## Selecting from crystals of space group R3m by Debye temperature

Which of 13 crystals of space group R3m has a Debye temperature of 461 K, within 10 K? We calculate the Debye temperature for one candidate at a time, with PET-MAD-S 1.6 in UPET. Each candidate comes with a known mean atomic mass, listed below.

```
candidate    mean atomic mass (u)
NbSi3C4                        28
Al5Ga2As5P2                    51
Mg4CdSe5                       60
NbRe3Te4S4                    108
In3Au2Pd                      141
Tl3S3N                        103
MgSiAsP                        40
Sr2LiPt                        94
BaHfNCl                        91
Si9Ge5                         44
Zn4CdTeSe4                     82
MgZn3HgTe5                    106
HfTa2WC4                       97
```

Earlier data on crystals of space group R3m show a trend. Those with a higher mean atomic mass mostly have a lower Debye temperature. We let this trend guide the search.

The search begins with MgZn3HgTe5, at a Debye temperature of 193 K.

The result lies below the target. The next candidate needs a lower mean atomic mass. We take Mg4CdSe5 (60 u) and get 240 K.

We need a higher value, so we move to a lower mean atomic mass. NbSi3C4 has 28 u and gives 816 K.

Fit a straight line to the last two results. The target sits at a mean atomic mass of about 48 u. Al5Ga2As5P2, with 51 u, is the best match left and yields 391 K.

The linear estimate gives a mean atomic mass of about 47 u. Of the crystals left, Si9Ge5 lies nearest, at 44 u. We get 455 K.

That matches the target of 461 K, and we stop here after five runs.